For CdZnS2 (R3m), the band gap depends on thickness of a film with (11-20) faces. The aim is a value of 1.840 eV, within 0.010 eV. The calculations are done with PBE in VASP 6.6.1. Before these calculations, the structures were relaxed. The method for that step was r2SCAN. The settings at which a calculation may be performed are restricted to 5.9, 7.9, 9.9 and 11.8 Å.

A first calculation at 9.9 Å gives 1.904 eV.

Too high so far. One point cannot show the trend. The next run is at 7.9 Å, and it gives 2.010 eV.

The result got worse. The search turns around to 11.8 Å. The value there is 1.846 eV.

The value is close enough to the target. No further runs are needed.

The next table gathers the runs. Each row is one run, in the order it was made.

```
thickness (Å)  band gap (eV)
9.9                    1.904
7.9                    2.010
11.8                   1.846
```